The goal is a minimum direct gap of 4.639 eV, within 0.100 eV, among 13 crystals that contain aluminium. We calculate candidates one by one with PBE in Quantum ESPRESSO.

Previous calculations supply the formation energy for all candidates. We list them here.

```
candidate     structure  formation energy (eV/atom)
Al8GaInSb10          Cm                      -0.164
Al2Ga3Sb2As3      I-4m2                      -0.273
Al2SbAs            P3m1                      -0.288
YAl2In2N5            Cm                      -0.721
Y3AlO6               R3                      -3.293
Al3GaS6              R3                      -0.897
Al6As5P            P3m1                      -0.506
Sr2TaAlO6         Fm-3m                      -3.057
NaAlMo2O8            P2                      -2.126
YSc2AlN4          I-4m2                      -1.485
Al3P2N            I-4m2                      -0.657
AlGaO3               Cm                      -2.372
GaAlN2         I4_1/amd                      -0.593
```

Earlier results for crystals that contain aluminium show that those with a higher formation energy mostly have a smaller minimum direct gap. We use this to guide the choice.

First comes Al3GaS6, with a result of 2.057 eV.

The value falls short, and Sr2TaAlO6 (formation energy -3.057 eV/atom, which is lower) comes next, giving 3.663 eV.

Since the value is too low, we try Y3AlO6, which has a lower formation energy (-3.293 eV/atom). It gives 4.707 eV.

So this crystal is the one we look for, found after three runs.